**Finding the strain along [0001] under uniaxial stress at which LuYO3 (P6_3/mmc) reaches the wanted density**

Using PBEsol in VASP 6.6.1, we search for the strain along [0001] under uniaxial stress at which the density of LuYO3 (P6_3/mmc) equals 7.286 g/cm³ within 0.009 g/cm³. At present, runs can be done only at -3.6, -2.4, -1.2 and 0 %.

The first result, at -3.6 %, is 7.309 g/cm³. So far the result is too high, and stretching a crystal usually lowers its density. The search therefore moves to -1.2 %, giving 7.218 g/cm³. Since the target falls between -3.6 % and -1.2 %, we try -2.4 % and get 7.264 g/cm³. The target of 7.286 g/cm³ lies between the results for -3.6 % and -2.4 %, which are neighbouring settings, but neither result is within tolerance. The closest is -2.4 %, with 7.264 g/cm³. A straight line between the two results reaches the target at about -3.0 %.